## Screening films with (10-10) faces by electron affinity

One at a time, 16 films with (10-10) faces are calculated with PBE in VASP until one reaches an electron affinity of 2.3 eV, within 0.1 eV. Earlier calculations provide these band gaps for the candidates:

| candidate | crystal structure | film | band gap (eV) |
|---|---|---|---|
| ScInS3(10-10) | P6_3/mmc | 10.8 Å | 0.97 |
| HgTe(10-10) | P3_221 | 11.0 Å | 0.87 |
| InAs(10-10) | wurtzite | 7.6 Å | 0.79 |
| AlInO3(10-10) | P6_3/mmc | 8.5 Å | 1.27 |
| SiC(10-10) | P6_3mc | 8.0 Å, H-capped | 2.75 |
| Mg3Te2Se(10-10) | P6_3mc | 7.8 Å | 2.25 |
| Sc2AlN3(10-10) | P-3m1 | 5.4 Å | 1.83 |
| CuI(10-10) | wurtzite | 3.7 Å | 1.73 |
| AlAuO2(10-10) | P6_3/mmc | 5.1 Å | 0.32 |
| Mg2Zn3SnSe3S3(10-10) | P31m | 18.1 Å | 1.32 |
| Rb2SnF6(10-10) | P-3m1 | 21.4 Å | 5.11 |
| LiZnSb(10-10) | P6_3mc | 15.5 Å | 0.33 |
| Al5GaN6(10-10) | P31m | 4.7 Å | 1.90 |
| HgSe(10-10) | P3_221 | 12.4 Å | 1.32 |
| AlInSe3(10-10) | R32 | 5.9 Å | 1.19 |
| InSb(10-10) | wurtzite | 4.1 Å | 1.08 |

In earlier results for films with (10-10) faces, those with a larger band gap mostly have a smaller electron affinity. The choice of candidate follows this trend.

The first run, on AlAuO2(10-10), yields 4.5 eV.

Too high, so the search moves to a larger band gap and takes SiC(10-10) (2.75 eV), which yields 2.3 eV.

The search ends here. This crystal meets the target of 2.3 eV.